**Adjusting strain along [11-20] under uniaxial stress to set the volume per atom of Zr7C3N4 (R-3m)**

The aim is to find the strain along [11-20] under uniaxial stress at which the volume per atom of Zr7C3N4 (R-3m) equals 12.42 Å³ to within 0.01 Å³. Calculations were performed with r2SCAN in VASP. Calculations are available only at -1.5, -1, -0.5 and 0 %.

The search starts at 0 %, with a result of 12.53 Å³. The value obtained so far is too high, and stretching a crystal usually gives it more volume. The search therefore moved to −0.5 %, where the result is 12.49 Å³. The last two results, connected by a straight line, meet the target at about −1.38 %. At −1.5 %, the closest available setting, the result is 12.42 Å³. The result agrees with the target of 12.42 Å³ within the tolerance, so no further runs were made.